## Search over share of Zn replaced by Mg for a set lattice parameter a in ZnO (rock salt)

This brief seeks the share of Zn replaced by Mg that brings the lattice parameter a of ZnO (rock salt) to 4.325 Å within 0.002 Å, using PBE in SIESTA. No settings other than 0, 25, 50, 75 and 100 % are available for calculation.

A first run at 75 % yields 4.292 Å. This is too low, and one run does not show which way to move, so a second run is made at 100 %. It gives 4.277 Å. By a linear estimate the target lies at about 20 %. The nearest setting is 25 %, and it returns 4.314 Å. The straight line through the two most recent runs meets the target at about 3 %. At 0 %, the nearest setting, the result is 4.325 Å. That is close enough to 4.325 Å, and the search finishes here.

For reference, the runs are tabulated here in the sequence in which they were made.

<table>
<tr><th>share replaced (%)</th><th>a (Å)</th></tr>
<tr><td>75</td><td>4.292</td></tr>
<tr><td>100</td><td>4.277</td></tr>
<tr><td>25</td><td>4.314</td></tr>
<tr><td>0</td><td>4.325</td></tr>
</table>